## Which pressure gives C5F4 (P2_1/c) the wanted maximum zone-centre phonon frequency without LO shift

Which pressure puts the maximum zone-centre phonon frequency without LO shift of C5F4 (P2_1/c) at 1726.2 cm⁻¹, allowing 0.7 cm⁻¹ either way? Runs with HSE06+D3(BJ) in the unnamed plane-wave code provide the answer. The calculations could be run only at 0, 0.5, 1 and 1.5 GPa.

A first run at 1 GPa returns 1731.5 cm⁻¹. The result lies above the target. A second run, at 0.5 GPa, is needed to find the direction. It yields 1727.7 cm⁻¹.

The change went the right way without arriving. So the next run moves on to 0 GPa. It returns 1724.4 cm⁻¹. Here the search comes up empty. The target of 1726.2 cm⁻¹ falls between the results of the neighbouring settings 0 GPa and 0.5 GPa. Neither one is close enough. 0.5 GPa comes nearest, with 1727.7 cm⁻¹. Interpolating in a straight line suggests the target would be reached at about 0.27 GPa.